Calculations with rSCAN in VASP 6.6.1 are used to identify which of 10 films with (100) faces reaches an ionisation energy of 7.632 eV, within 0.200 eV. The candidates are treated one at a time. Relaxation of the crystal structures preceded these calculations and was carried out with r2SCAN.

The table below lists the candidates together with their band gap, as obtained in earlier calculations.

```
candidate      crystal structure    film  band gap (eV)
Sc5InN6(100)                C2/m   6.8 Å           1.19
ZrSO(100)                 P4/nmm   9.0 Å           1.92
AlIn2Sb3(100)              I-4m2   6.8 Å           0.32
GeO2(100)                 rutile  11.1 Å           2.76
Al2PN(100)                 P-4m2  16.0 Å           1.00
GaB2N3(100)                 Imm2   8.2 Å           2.53
BaCdAsF(100)              P4/nmm   8.8 Å           1.21
TiGeO4(100)              P-42_1m   9.1 Å           2.47
SrAgSF(100)               P4/nmm   8.1 Å           1.25
Ga5As3P2(100)               Imm2   7.9 Å           1.38
```

Among films with (100) faces, previous calculations indicate that a larger band gap usually goes with a higher ionisation energy. This trend informs which candidate to examine next.

1. The first candidate is TiGeO4(100), whose ionisation energy comes out as 8.320 eV.
2. Too high, then. Moving to a smaller band gap leads to Ga5As3P2(100) (1.38 eV), for which the calculation returns 5.411 eV.
3. Linear estimation gives a band gap of about 2.21 eV for the target. Among the candidates left, ZrSO(100) lies nearest at 1.92 eV, and its result is 6.246 eV.

The search ends without a candidate to propose. Its guiding rule and the values computed so far narrow the band gap of the desired crystal to the range from 1.92 eV to 2.47 eV, and no candidate left untried falls inside it. Of the crystals examined, TiGeO4(100) came closest, at 8.320 eV.